The question for PbS (rock salt) is which share of Pb replaced by Hg gives a volume per atom of 20.42 Å³ within 0.30 Å³. Runs with PBEsol in VASP settle it. Calculations can be done at 0, 25, 50, 75 and 100 % only, which sets the resolution of the answer.

We start at 0 % and obtain 25.71 Å³. Run one was made at the edge of the available settings. Its value was too high, which leaves settings on one side only. Setting 25 % comes next and gives 24.39 Å³.

Since the last step fell short, we go on to 50 %, which returns 22.97 Å³. A linear estimate from the last two runs puts the target near 95 %. We run at 100 %, the closest available setting, and obtain 20.39 Å³. The result is close enough to 20.42 Å³, and no further runs are needed.